## Finding the strain along [001] under uniaxial stress that gives SiO2 (rutile) the wanted birefringence

For SiO2 (rutile), I look for the strain along [001] under uniaxial stress that brings the birefringence to 0.058, with a tolerance of 0.001. Each run is a PBEsol calculation in VASP. I can only run the calculation at the following settings: 0, +0.75, +1.5 and +2.25 %.

The first run, at +2.25 %, gives 0.064. Since I began at an extreme setting and the value was too high, every remaining candidate lies on one side of it. I therefore move to +0.75 % and obtain 0.053. The linear estimate from the last two runs puts the target at about +1.43 %. The nearest setting I can use is +1.5 %, and there I get 0.059. The result is close enough to the target, so I end the search after three runs.